### On the strain along [010] under uniaxial stress required for a given volume per atom of NiPtGe2 (Pmc2_1)

The question is at which strain along [010] under uniaxial stress the volume per atom of NiPtGe2 (Pmc2_1) reaches 14.53 Å³, within 0.01 Å³. I approached it with PBEsol calculations in VASP. No settings other than -2.4, -1.2, 0, +1.2 and +2.4 % can be used for the runs.

At 0 %, the calculation gives 14.64 Å³.

Because stretching a crystal usually gives it more volume, and the current value is too high, the appropriate next step is −2.4 %. The run there gives 14.53 Å³.

With the result inside the tolerance, the search stops at this point.